## Finding a crystal with a set change in volume per atom among point defects in crystals that contain molybdenum

Which of 12 point defects in crystals that contain molybdenum has a change in volume per atom of 1.657 %, within 0.200 %? To answer this, the change in volume per atom was calculated one candidate at a time using LDA in CP2K. The table below gives the distance to the site's neighbours for each candidate, taken from earlier calculations.

\begin{tabular}{lrrr}
\hline
candidate & crystal structure & defect & mean distance to neighbours (Å) \\
\hline
Mo2TeSeS2 & P3m1 & Bi-doped, cell of 24 atoms & 2.81 \\
TiMoSi2 & Pmn2\_1 & 25\% Zr & 2.67 \\
Mo4Te5Se3 & P3m1 & Sb-doped, cell of 36 atoms & 2.84 \\
MoSnS4 & P-6m2 & Cu-doped, cell of 24 atoms & 2.39 \\
Mo4Te3Se3S2 & P3m1 & Sb-doped, cell of 36 atoms & 2.77 \\
Mo2TeSe2S & P3m1 & Br-doped, +1.5\% biaxial strain in the (0001) plane, cell of 24 atoms & 2.60 \\
MoSnSe2S2 & P3m1 & Sb-doped, cell of 24 atoms & 2.80 \\
Mo3SeS5 & Cm & 10\% Cl & 2.49 \\
MoSnSe4 & P-6m2 & As-doped, cell of 24 atoms & 2.57 \\
Mo2Se3S & P3m1 & N-doped, cell of 24 atoms & 1.99 \\
Mo2SeS3 & P3m1 & 8.33\% Sb & 2.70 \\
VMoSe3S & P3m1 & 16.7\% P, −1\% biaxial strain in the (0001) plane & 2.27 \\
\hline
\end{tabular}

Earlier results for point defects in crystals that contain molybdenum show that those with a larger distance to the site's neighbours mostly also have a larger change in volume per atom, and this trend was used to guide the choice of candidates.

The search begins with As-doped MoSnSe4, for which the calculation gives -1.977 %.

Because the last result is too low, Sb-doped Mo4Te5Se3 was taken next, as its distance to the site's neighbours of 2.84 Å is larger, and the calculation gives 2.275 %.

The last two results give a straight line that reaches the target at a distance to the site's neighbours of roughly 2.80 Å, and Sb-doped MoSnSe2S2, whose distance to the site's neighbours of 2.80 Å is nearest among those left, gives 3.635 %.

Contrary to the rule of thumb, the result for Sb-doped MoSnSe2S2 went away from the target, showing that the distance to the site's neighbours is not all that counts, and so the search carries on. Because the last result is too high, Br-doped Mo2TeSe2S was taken next, as its distance to the site's neighbours of 2.60 Å is smaller, and the calculation gives -0.420 %.

According to a straight line through the last two results, a distance to the site's neighbours of about 2.70 Å should meet the target. The closest of the remaining crystals is Mo2SeS3 with 8.33% Sb, with 2.70 Å, which gives 1.575 %.

That is within the tolerance, which identifies this crystal as the one being searched for.